# A crystal with a set volume per atom, chosen from crystals that contain lutetium

Which of 9 crystals that contain lutetium has a volume per atom of 12.2 Å³, within 0.3 Å³? The volume per atom is calculated with PBEsol in VASP, one candidate at a time. The table below gives the known mean atomic mass of each candidate.

```json
[
  {"candidate": "LuVO3", "structure": "cubic perovskite", "mean atomic mass (u)": 54.78},
  {"candidate": "Lu2Zr2O7", "structure": "Fd-3m", "mean atomic mass (u)": 58.58},
  {"candidate": "Lu2Hf2O7", "structure": "Fd-3m", "mean atomic mass (u)": 74.45},
  {"candidate": "Lu2Ti2O7", "structure": "Fd-3m", "mean atomic mass (u)": 50.70},
  {"candidate": "LuAl5", "structure": "P6/mmm", "mean atomic mass (u)": 51.65},
  {"candidate": "LuGaO3", "structure": "Imm2", "mean atomic mass (u)": 58.54},
  {"candidate": "LuScGa2O6", "structure": "P-3m1", "mean atomic mass (u)": 45.54},
  {"candidate": "Lu4As3P", "structure": "Pm-3m", "mean atomic mass (u)": 119.45},
  {"candidate": "LuPb2SbO6", "structure": "P4/mmm", "mean atomic mass (u)": 80.71}
]
```

For crystals that contain lutetium, earlier results indicate that the mean atomic mass and the volume per atom tend to rise together: a higher mean atomic mass mostly means a larger volume per atom. The choice of candidates follows this.

The first result is that of LuPb2SbO6: 14.2 Å³. The result is too high. Turning to a lower mean atomic mass, the next candidate is Lu2Hf2O7 (74.45 u), which gives 12.2 Å³. The crystal therefore meets the condition, and no further candidates need to be checked.